The question now is at which biaxial strain in the (0001) plane the mean nearest-neighbour distance of Nb3Br8 (R-3m) reaches 2.625 Å, to within 0.001 Å. I answer it with PBE+D3(BJ) calculations in VASP. My calculations are limited to the following settings: -1, 0, +1 and +2 %.

At 0 % I obtain 2.619 Å.
Since the value is too low and stretching a crystal usually moves its atoms apart, I shift to +1 %. The result there is 2.625 Å.
That meets the target 2.625 Å within the tolerance, and I stop.